The search ran over 8 crystals that contain strontium, looking for an elastic constant C13 of 69.0 GPa within 2.0 GPa. Candidates were calculated one after another with rev-vdW-DF2 in CP2K 2026.2.

The table below gave the volume per atom for every candidate, taken from earlier calculations.

```
candidate          volume per atom (Å³)
SrAs2C (R-3m)                     34.05
SrAl2Te4 (I422)                   33.36
SrHfN2 (R-3m)                     14.28
SrZrN2 (R-3m)                     14.73
CsSr4 (R-3m)                      60.22
Sr2ZnP2 (I4/mmm)                  29.56
SrP2C (R-3m)                      30.55
Sr2Bi2Se5 (P-3m1)                 30.35
```

For crystals that contain strontium, earlier results suggested that when the volume per atom was larger, the elastic constant C13 was mostly lower. That steered the choice.

The search began with SrP2C, at 24.8 GPa.

To bring the value up, the next pick had a smaller volume per atom. It was SrHfN2, whose volume per atom was 14.28 Å³, and the result was 68.2 GPa.

So this crystal was the one, and the search ended.